# Screening crystals that contain lanthanum by formation energy

We are looking among 9 crystals that contain lanthanum for one with a formation energy of -3.31 eV/atom, give or take 0.10 eV/atom. Candidates are calculated one by one with PBEsol in VASP 6.6.1.

For each candidate, the volume per atom from earlier calculations is listed below.

\begin{tabular}{lr}
\hline
candidate & volume per atom (Å³) \\
\hline
LaCuAs2 (P4/nmm) & 20.1 \\
LaCeH4 (R-3m) & 13.8 \\
LaAgO3 (cubic perovskite) & 13.1 \\
NaLiLa2Sn4O12 (Pm) & 12.8 \\
YbLaAl2O6 (P-3m1) & 12.2 \\
LaZn2AlAs (P4/nmm) & 19.8 \\
La2MgTiO6 (P2\_1/c) & 12.0 \\
LaAg (CsCl type) & 26.4 \\
LiLaO2 (P6\_3/mmc) & 17.5 \\
\hline
\end{tabular}

For crystals that contain lanthanum, earlier results point to a trend: the volume per atom and the formation energy mostly rise together. So a larger volume per atom suggests a higher formation energy, and we pick accordingly.

Starting with LaCeH4, we get a formation energy of -0.59 eV/atom. That is too high, so we move to a crystal with a smaller volume per atom: La2MgTiO6, at 12.0 Å³. It gives -3.40 eV/atom. The search is done, since this crystal is the match. Total: two runs.